Strain along [0001] under uniaxial stress as a means of setting the volume per atom of CdS (wurtzite)

The aim is to find the strain along [0001] under uniaxial stress that brings the volume per atom of CdS (wurtzite) to 25.275 Å³ with a tolerance of 0.020 Å³. Calculations are carried out at the r2SCAN level in the unnamed code. The settings considered here are limited to -2, -1, 0, +1 and +2 %.

Starting at 0 %, we obtain 25.400 Å³. The result to date is too high. It is established that stretching a crystal usually gives it more volume, so the search continues with -2 %, for which a value of 25.225 Å³ is obtained. A straight line through the last two runs reaches the target at approximately -1.4 %. The nearest available setting, -1 %, gives 25.314 Å³. The target of 25.275 Å³ is bracketed by the neighbouring settings -2 % and -1 %, but both results lie outside the tolerance. The best available setting is -1 %, which gives 25.314 Å³, and a straight-line interpolation puts the target at approximately -1.4 %.